In this exercise we look among 10 crystals that contain silver for one with an elastic constant C12 of 138 GPa, within 3 GPa. The elastic constant C12 is calculated for one candidate at a time with PBEsol in the unnamed plane-wave code.

The following table shows the formation energy for each candidate, as obtained in earlier calculations.

```json
[
  {"candidate": "Ag3Au", "structure": "Cu3Au type", "formation energy (eV/atom)": -0.048},
  {"candidate": "Ag2RhIr", "structure": "P3m1", "formation energy (eV/atom)": 0.164},
  {"candidate": "AgAuPd2Sn", "structure": "P3m1", "formation energy (eV/atom)": -0.192},
  {"candidate": "TiCu2Ag", "structure": "I-4m2", "formation energy (eV/atom)": 0.040},
  {"candidate": "ScAgO2", "structure": "R-3m", "formation energy (eV/atom)": -2.324},
  {"candidate": "Al3Ag", "structure": "I4/mmm", "formation energy (eV/atom)": 0.009},
  {"candidate": "Mg2AlAgTe4", "structure": "I-42m", "formation energy (eV/atom)": -0.555},
  {"candidate": "Zn2GaAgS4", "structure": "I-42m", "formation energy (eV/atom)": -0.674},
  {"candidate": "AlCo2Ag", "structure": "P4/mmm", "formation energy (eV/atom)": 0.049},
  {"candidate": "TiAl2Ag", "structure": "P-6m2", "formation energy (eV/atom)": -0.241}
]
```

We can guide the search with a trend seen in earlier results for crystals that contain silver: where the formation energy is higher, the elastic constant C12 is mostly higher as well. Our first choice is Zn2GaAgS4. Its elastic constant C12 is 65 GPa. The result lies below the target. Following the rule of thumb, we pick a crystal whose formation energy is higher, namely Ag2RhIr (0.164 eV/atom), and obtain 154 GPa. A straight line through the last two results puts the target at a formation energy of about 0.013 eV/atom. Nearest remaining: Al3Ag (0.009 eV/atom), which gives 66 GPa. From the last two results, a linear estimate gives a formation energy of roughly 0.136 eV/atom. Among the candidates left, AlCo2Ag is nearest with 0.049 eV/atom. The result is 140 GPa. This crystal is therefore the one we were looking for, and the search ends here.